This section shows how the biaxial strain in the (001) plane needed for a strain normal to the plane of 1.0 % in HfSiSe (P4/nmm) can be found by calculation. We accept a deviation of 0.2 % and use PBEsol in VASP. The available settings are limited to -2, -1, +1 and +2 %, and the answer must be sought among these.

To begin with, we try -2 %, and the result is 2.1 %. The current value is too high. From physics we expect the following: a crystal that is stretched in a plane usually gets thinner across it. Following this, we continue with +1 % and obtain -0.8 %. The last two runs define a straight line, which crosses the target at approximately -0.9 %. At the nearest available setting, -1 %, we obtain 1.0 %. The value agrees with the target of 1.0 % within the tolerance, which concludes the search after three runs.